Search among sheets that contain phosphorus for a target ionisation energy

Which of 14 sheets that contain phosphorus has an ionisation energy of 6.32 eV, within 0.07 eV? The ionisation energy is calculated with r2SCAN+D3(BJ) in VASP 6.6.1, one candidate at a time. Each candidate's mean nearest-neighbour distance, known from earlier calculations, is given in the following table.

| candidate | form | mean nearest-neighbour distance (Å) |
|---|---|---|
| CdPSe3 | 2 layers | 2.3159 |
| Pd3P2S8 | 2 layers | 2.0989 |
| GeP | single layer | 2.3339 |
| B4PN3 | 2 layers | 1.5090 |
| AsPTe3 | 2 layers | 2.6438 |
| ScAgP2S6 | 2 layers | 2.1534 |
| BP | single layer | 1.8459 |
| SbPO4 | single layer | 1.6078 |
| SiP | single layer | 2.2573 |
| ZnPS3 | single layer | 2.1285 |
| AsPO4 | single layer | 1.5752 |
| HgPSe3 | 2 layers | 2.2650 |
| AgSbP2Se6 | 2 layers | 2.3153 |
| AgBiP2Se6 | 2 layers | 2.3249 |

For sheets that contain phosphorus, earlier results indicate that the ionisation energy is mostly lower where the mean nearest-neighbour distance is larger, which informs the choice of candidate.

First, CdPSe3 is calculated, giving 5.90 eV. ScAgP2S6 follows, as its mean nearest-neighbour distance of 2.1534 Å is smaller and the last result was too low. The result is 6.36 eV. This is within the tolerance of the target, so this crystal is the one sought.